The search asks which of 14 crystals that contain hafnium has a longitudinal speed of sound of 5.493 km/s, within 0.100 km/s. The longitudinal speed of sound is calculated with MACE-MPA-0 in MACE, one candidate at a time.

The following table lists the candidates together with their volume per atom, which earlier calculations had already provided.

```
candidate           volume per atom (Å³)
HfGeO4 (P2_1/c)                     11.1
HfTiSn2S8 (C2/m)                    23.0
Zr2HfMoC2N2 (Cm)                    12.2
HfTa2WC4 (R3m)                      11.2
Li2HfN2 (P-3m1)                     10.0
ZrHfTiSiO8 (I-4m2)                  11.9
SrCaHf2O6 (Fm-3m)                   14.0
HfNbCN (P3m1)                       11.6
Hf3Ge3N8 (P-6)                      14.8
HfNbO4 (P-42_1m)                    12.6
HfCrAlN3 (I4mm)                      9.9
ZrHfSiGeS8 (I-4)                    19.0
Hf2NbWO8 (P1)                       11.7
SrHf2PbO6 (Pmm2)                    14.4
```

The choice of candidates followed a trend seen in earlier results for crystals that contain hafnium, where a larger volume per atom mostly comes with a lower longitudinal speed of sound.

The first candidate is HfTiSn2S8, which gives 4.248 km/s. That result is too low, so the next candidate is a crystal with a smaller volume per atom: ZrHfSiGeS8, whose volume per atom is 19.0 Å³. It gives 5.437 km/s. That result matches the target of 5.493 km/s, so this crystal is the one that was sought.